**CaSn2PbO6 (P4/mmm): setting the mean nearest-neighbour distance by changing the pressure**

At which pressure does the mean nearest-neighbour distance of CaSn2PbO6 (P4/mmm) reach 2.19 Å, within 0.01 Å? Calculations with PBE in VASP 6.6.1 answer this. Only the values 0, 4, 8, 12 and 16 GPa can be sampled in the calculations.

A first run at 12 GPa yields 2.16 Å. The value so far is too low. We know that pressure usually brings the atoms closer together. The next run therefore used 4 GPa. It gave 2.19 Å. The result is within the tolerance, so the search stops. In total we made two runs.